Strain along [110] under uniaxial stress and the density of W (bcc)

For W (bcc), the question is which strain along [110] under uniaxial stress gives a density of 19.268 g/cm³ within 0.007 g/cm³. Each run is a TM calculation in VASP. The entries for this crystal cover -1.5, -1, -0.5 and 0 % and no other settings.

The first run, at 0 %, gives 19.226 g/cm³.

The value so far is too low. Since stretching a crystal usually lowers its density, the next run uses -0.5 %, which gives 19.270 g/cm³.

This value is close enough to 19.268 g/cm³, so no further runs are needed. Total: two runs.